Using r2SCAN in VASP 6.6.1, I searched for the pressure at which the lattice parameter c of HfTa2SiC2 (P-3m1) equals 9.2767 Å, within a tolerance of 0.0040 Å. Please keep in mind that the runs are restricted to 0, 2.5, 5 and 10 GPa.

A first run at 10 GPa gave a value of 9.2127 Å.

With the result too low, I relied on the fact that pressure usually shortens the lattice parameters. That points towards 2.5 GPa, which gave 9.2744 Å.

As this is within the tolerance, no further runs were needed. The search took two runs in total.